Calculations with PBE+D3(BJ) in GPAW 26.7.0 seek the biaxial strain in the (100) plane at which the volume per atom of GaSbTeSe2 (Cm) equals 25.110 Å³, within 0.030 Å³. Runs can be made at -1, 0, +1 and +2 % only.

The first run, at 0 %, gives 25.325 Å³.

So far the value was too high. The search moved to -1 % because stretching a crystal usually gives it more volume. This run gave 25.099 Å³. The result lies within the tolerance. No further runs were needed.